## Finding a crystal with a given electron affinity among films that contain oxygen

This search covers 12 films that contain oxygen. The target electron affinity is 4.7 eV, with a tolerance of 0.1 eV. One candidate at a time is calculated with RPBE, using GPAW. Before these calculations, the structures were relaxed with another method. That method was PBEsol.

For each candidate, earlier calculations provide the band gap. The table collects these values.

\begin{tabular}{lrrr}
\hline
candidate & crystal structure & film & band gap (eV) \\
\hline
ZrSO(001) & P2\_13 & 11.4 Å & 1.90 \\
TaNO(100) & C2/m & 6.2 Å & 2.29 \\
Ta2O5(010) & Cmmm & 19.5 Å & 0.77 \\
LiTaO3(11-20) & R3c & 10.3 Å & 3.36 \\
GeO2(001) & Pbcn & 7.2 Å & 2.14 \\
Sr2ZrTiO6(100) & I4/m & 11.2 Å & 2.97 \\
HfO2(100) & P4\_2/nmc & 7.1 Å & 3.79 \\
Zr3Se2O4(100) & – & 8 Å, Se at the surface & 1.94 \\
AlInCu2O4(010) & C2/m & 4.6 Å & 0.43 \\
AgIO4(100) & I-42m & 13.0 Å & 0.36 \\
MgTa2O6(001) & P4\_2/mnm & 18.4 Å & 2.77 \\
Al3GaO6(100) & – & 12 Å, Ga at the surface & 3.83 \\
\hline
\end{tabular}

Earlier results for films that contain oxygen show a pattern. Those with a larger band gap mostly have a smaller electron affinity. This guides our choice among them.

The first candidate is AgIO4(100). Its electron affinity comes out at 6.1 eV.

This is above the target. A larger band gap should help. ZrSO(001) has a band gap of 1.90 eV, and its result is 2.8 eV.

A linear estimate suggests a band gap of about 1.01 eV. No remaining candidate is closer to this than Ta2O5(010), at 0.77 eV. The calculation gives 4.7 eV.

This crystal meets the target within the tolerance. No further candidates are needed.